The aim is to find the biaxial strain in its plane at which Bi2Sb4Te6Se3 (single layer) has a band gap of 0.56 eV, to within 0.02 eV. Runs are made with PBE in VASP. Possible runs are restricted to the settings 0, +1, +2 and +4 %.

We start at 0 % and obtain 0.67 eV. Next run: +1 %, which gives 0.57 eV. It was chosen because the first run used a setting at one end of the range and gave too high a value, so all remaining candidates lie on one side. This is within the tolerance, so the search stops here.